**Worked solution: matching the lattice parameter c of Cu2SiP2 (Pmmm) by choice of pressure**

Here I determine the pressure at which Cu2SiP2 (Pmmm) reaches a lattice parameter c of 6.01 Å, within 0.01 Å, by calculation with PBE in the unnamed plane-wave code. I can only carry out calculations at 0, 5, 10 and 20 GPa and at no other setting.

The first run, at 0 GPa, gives 6.21 Å. With the value too high, I use the fact that pressure usually shortens the lattice parameters and pick 5 GPa next. This gives 6.10 Å.

A linear estimate from the last two runs puts the target at about 9.1 GPa. I use the nearest setting, 10 GPa, and obtain 6.01 Å. I am now within the tolerance of the target and stop after three runs.